# The Debye temperature of crystals of three elements and how to select by it

We want to find, among 9 crystals of three elements, a crystal with a Debye temperature of 231 K, allowing 10 K either way. The Debye temperature is calculated one candidate after another with PBE in GPAW. We start from what earlier calculations have already established, namely the volume per atom of each candidate, given in the table that follows.

| candidate | structure | volume per atom (Å³) |
|---|---|---|
| CaSiO3 | cubic perovskite | 9.473 |
| V2RuW | Heusler | 14.121 |
| LiAgS | half-Heusler | 18.146 |
| InTlTe2 | I4/mcm | 34.338 |
| CaMoO3 | cubic perovskite | 12.338 |
| In2AsP | P3m1 | 27.837 |
| SrNbO3 | cubic perovskite | 13.342 |
| ZnSnSb2 | I-42d | 32.446 |
| SrZrO3 | cubic perovskite | 14.450 |

For crystals of three elements, earlier results indicate that volume per atom and Debye temperature mostly run against each other. A larger volume per atom tends to mean a smaller value of Debye temperature, and we let this steer the search.

The first candidate is SrNbO3, and its Debye temperature comes out as 541 K. We are above the target and therefore move to a larger volume per atom. For In2AsP, at 27.837 Å³, we find 256 K. The value lies above the target, so the next candidate should have a larger volume per atom. We take ZnSnSb2, with 32.446 Å³, and obtain 212 K. We now check whether any candidate remains worth computing. The results collected so far, interpreted through the rule that guided the search, indicate that the wanted crystal has a volume per atom between 27.837 Å³ and 32.446 Å³. Among the untried candidates there is none with a volume per atom in that range, so the search for 231 K ends here after three runs. The closest value we reached was 212 K, belonging to ZnSnSb2.